This section determines the share of Ce replaced by Hf at which the density of CeO2 (fluorite) reaches 10.4 g/cm³, within 0.2 g/cm³. The answer is obtained from PBEsol calculations in VASP. The available runs are restricted to the settings 0, 25, 50, 75 and 100 %.

The initial run is made at 50 % and gives 9.0 g/cm³. The result lies below the target. To establish the direction, a second calculation is carried out at 25 %, which yields 8.1 g/cm³. A straight line through the last two runs reaches the target at about 89 %. The nearest available setting is 100 %, which gives 11.0 g/cm³. Drawing a straight line through the two most recent results gives about 84 % for the target. The run at 75 %, the nearest available setting, gives 10.0 g/cm³. The results for 75 % and 100 % enclose the target of 10.4 g/cm³, but both miss it by more than the tolerance, and no other setting lies between them. The best available result is 10.0 g/cm³, for 75 %. A linear estimate puts the target at about 85 %.